**Selecting among crystals of space group I4/mmm by mean nearest-neighbour distance**

Which of 13 crystals of space group I4/mmm has a mean nearest-neighbour distance of 2.762 Å, within 0.040 Å? Calculations in tblite with GFN1-xTB answer this, one candidate after another. The following table gives one known value per candidate, the mean atomic mass.

\begin{tabular}{lr}
\hline
candidate & mean atomic mass (u) \\
\hline
ZrTi4N5 & 35.27 \\
Ti5C2N3 & 30.54 \\
Cu5Br4F & 65.63 \\
CdPb4Se5 & 133.61 \\
ZrV4N5 & 36.50 \\
Nb2Se5 & 82.95 \\
Ag5Cl4F & 70.01 \\
Ag5Br4F & 87.80 \\
Ag5I4F & 106.59 \\
TaNb6 & 105.48 \\
Ir & 192.22 \\
C & 12.01 \\
Pd & 106.42 \\
\hline
\end{tabular}

Earlier results for crystals of space group I4/mmm show a pattern. Those with a higher mean atomic mass mostly have a larger mean nearest-neighbour distance. This guides our choice among them.

ZrV4N5 is the first candidate. It gives a mean nearest-neighbour distance of 1.929 Å. The value lies below the target. So the next candidate should have a higher mean atomic mass. We take CdPb4Se5, whose mean atomic mass is 133.61 u. The result is 2.917 Å. A linear estimate suggests a mean atomic mass of about 118.38 u. No remaining candidate is closer to this than Ag5I4F, at 106.59 u. The calculation gives 2.752 Å. With 2.752 Å, Ag5I4F lies within the tolerance. The search ends after three runs.